The search covers 14 crystals that contain zirconium. Shear modulus is calculated successively with PET-OMat-S in UPET until a value within 5.00 GPa of 22.11 GPa is found.

For each candidate, the formation energy from earlier calculations is listed below.

```
candidate	structure	formation energy (eV/atom)
Zr7WN8	P-3m1	-1.287
MgZr3	Cu3Au type	0.022
Zr3HfSi3Ge	Pm	-0.866
Zr3WN4	Pm-3m	-1.301
ZrVN2	P-6m2	-1.280
Zr5HfN8	I-4	-1.483
Zr2Fe8WMo	P3m1	-0.075
Ba2Mg3ZrHfCo2	Pm	0.125
Zr2Ta2VN5	P-6m2	-1.247
ZrHfTa2Si4	Pm	-0.655
Zr3Ag4Ge2	P-62m	-0.331
ZrHfTi2N4	P4/mmm	-1.754
ScZr5GaTe2	Amm2	-0.621
Zr2Hf2Nb2C3N3	Pm	-1.268
```

Among crystals that contain zirconium, a higher formation energy has mostly gone with a lower shear modulus in earlier results, and the search uses this.

The first candidate is Zr3WN4. Its shear modulus is 108.13 GPa. Above target. A candidate with a higher formation energy is taken: Zr3Ag4Ge2, formation energy = -0.331 eV/atom, giving 45.77 GPa. A straight line through the last two results puts the target at a formation energy of about 0.037 eV/atom. Of the candidates left, MgZr3 comes nearest, at 0.022 eV/atom, and it gives 36.04 GPa. The value is too high. Ba2Mg3ZrHfCo2, whose formation energy is higher at 0.125 eV/atom, is calculated next and gives 19.87 GPa. This crystal is the one that was looked for.